The question is at which biaxial strain in the (11-20) plane the volume per atom of Ti3Co7Mo3 (R3m) reaches 12.518 Å³, within 0.020 Å³. Calculations with PBEsol in VASP answer it. No runs can be made at settings other than -1.5, -0.75, 0, +0.75 and +1.5 %.

At 0 %, the first run gives 12.277 Å³. Status: the value is too low. Known relation: stretching a crystal usually gives it more volume. Next setting: +1.5 %. Result: 12.514 Å³. This value is within the tolerance around the target of 12.518 Å³. The search is complete after two runs.